### The electron affinity of HfO2 (P4_2/nmc) as a function of thickness of a film with (100) faces

The question is at which thickness of a film with (100) faces the electron affinity of HfO2 (P4_2/nmc) reaches 1.77 eV, within 0.02 eV. Calculations with r2SCAN in VASP 6.6.1 answer it. Calculations are available only at 3.6, 5.3, 7.1 and 8.9 Å, so the answer must be chosen from these settings.

In the first run, at 8.9 Å, the value obtained is 1.56 eV.

The value from the first run, made at a limiting setting, falls below the target. The search therefore continues on the only side left, where 5.3 Å gives 1.83 eV.

The next run is placed at 7.1 Å, between 5.3 Å and 8.9 Å, whose results lie on either side of the target. It gives 1.78 eV.

The target of 1.77 eV is thereby reached within the tolerance, after three runs in total.